Selection of crystals that contain titanium by formation energy

To find which of 10 crystals that contain titanium came to a formation energy of -1.3119 eV/atom, within 0.0400 eV/atom, candidates were calculated singly in UPET 0.3.1 with PET-OMat-S.

The mean nearest-neighbour distance of each candidate, known from earlier calculations, was as follows.

| candidate | structure | mean nearest-neighbour distance (Å) |
|---|---|---|
| Ti4AlCuSe8 | F-43m | 2.4298 |
| Zr2TiN3 | P-3m1 | 2.2291 |
| Ti3InC | Pm-3m | 2.2991 |
| Ti2Ta2VN5 | I4mm | 2.1093 |
| TiTaSi2 | Immm | 2.5867 |
| HfTiWN3 | Imm2 | 2.1496 |
| CaTi2S4 | Imma | 2.4152 |
| TiW2 | CdI2 type | 2.7289 |
| ZrTiRuN3 | P3m1 | 2.1349 |
| Ti2Al2Ni2CuRu | P4mm | 2.5750 |

For crystals that contain titanium, earlier results indicated that the formation energy was mostly higher where the mean nearest-neighbour distance was larger. This rule guided the search.

Ti3InC was calculated first. Its formation energy was -0.5744 eV/atom.

The value lay above the target, so Ti2Ta2VN5, with a smaller mean nearest-neighbour distance (2.1093 Å), followed. It gave -1.3185 eV/atom.

The crystal therefore met the requirement, and the search stopped here.